Finding a crystal with a target defect formation energy among point defects in crystals that contain tungsten

Which of 11 point defects in crystals that contain tungsten reaches a defect formation energy of 2.75 eV within 0.20 eV? I address this with PET-OMat-S+D3(BJ) calculations in UPET 0.3.1, one candidate after another. From earlier calculations, I have the following values of maximum shift of a host atom for the candidates.

| candidate | crystal structure | defect | max. shift of a host atom (Å) |
|---|---|---|---|
| W3MoSeS7 | P3m1 | Se vacancy, cell of 47 atoms | 0.0 |
| W2Mo2Se5S3 | P3m1 | S-on-Mo antisite (next to 6 Se), cell of 36 atoms | 0.1 |
| W2Mo2SeS7 | P3m1 | W vacancy (next to 3 S and 3 Se), cell of 35 atoms | 0.1 |
| WMoTe2Se2 | P3m1 | Mo vacancy, cell of 23 atoms | 0.2 |
| W2Mo2Se3S5 | P3m1 | W vacancy (next to 6 S), cell of 35 atoms | 0.2 |
| W2MoSe2S4 | Cm | Se vacancy (next to 1 Mo and 2 W), cell of 26 atoms | 0.1 |
| W5Se4S6 | Cm | S vacancy (site 5 of 6), cell of 29 atoms | 0.1 |
| WMoTeS3 | P3m1 | S-on-Te antisite, cell of 24 atoms | 0.0 |
| WSe2 | P6_3/mmc | Se vacancy, −3% biaxial strain in the (0001) plane, cell of 23 atoms | 0.1 |
| W2Se3S | C2/m | Se-on-S antisite, cell of 24 atoms | 0.0 |
| WMoSeS3 | P3m1 | S-on-Mo antisite (next to 6 S), cell of 36 atoms | 0.1 |

Since earlier results for point defects in crystals that contain tungsten mostly pair a larger maximum shift of a host atom with a higher defect formation energy, I use the maximum shift of a host atom to pick which candidate to try.

1. I start with the Mo vacancy in WMoTe2Se2, whose defect formation energy comes out as 3.58 eV.
2. The value lies above the target, so I select the S-on-Mo antisite in W2Mo2Se5S3, with a smaller maximum shift of a host atom of 0.1 Å. I find 4.47 eV.
3. Contrary to the rule of thumb, the S-on-Mo antisite in W2Mo2Se5S3 lies further from the target, which shows that the maximum shift of a host atom alone does not decide the outcome. Since the value is too high, the next candidate should have a smaller maximum shift of a host atom. I take the Se vacancy in W3MoSeS7 (0.0 Å), which yields 2.85 eV.

The value agrees with 2.75 eV within the tolerance, so this crystal is the answer to the search.